My aim was to find the share of O replaced by Cl for which the distance to the site's neighbours of Sr2RuO4 (I4/mmm) comes to 2.2306 Å with an accuracy of 0.0300 Å. I did this with PBEsol in the unnamed plane-wave code. Only 0, 5, 12.5 and 25 % could be used as settings in my runs.

For a starting point I chose 25 %. This gave 2.7436 Å. The starting setting was already at the limit of the range, and the value was too high, so only one direction was left to search. The run with 12.5 % gave 2.3170 Å.

The last step went the right way but not far enough, so I went further on to 5 %. This gave 2.2414 Å. Since this lies within the tolerance, I took it as the final result and stopped.